### The mean nearest-neighbour distance of BiSbTe3 (R3m) as a function of shear strain between [11-20] and [1-100]

Calculations with LDA in SIESTA are used to answer one question: at which shear strain between [11-20] and [1-100] does BiSbTe3 (R3m) reach a mean nearest-neighbour distance of 3.034 Å, within 0.002 Å? Runs can only be made at 0, +2.25, +4.5 and +6.75 %.

Our first run is at 0 %. It yields 3.058 Å.

The first setting tried was the outermost one available. The value it produced was too high. Only one direction is left open. The next run uses +2.25 % and returns 3.045 Å.

The last two runs define a straight line. It meets the target at about +4.2 %, so we take the nearest setting, +4.5 %. The result is 3.033 Å.

This meets the target of 3.034 Å within the tolerance. The search took three runs.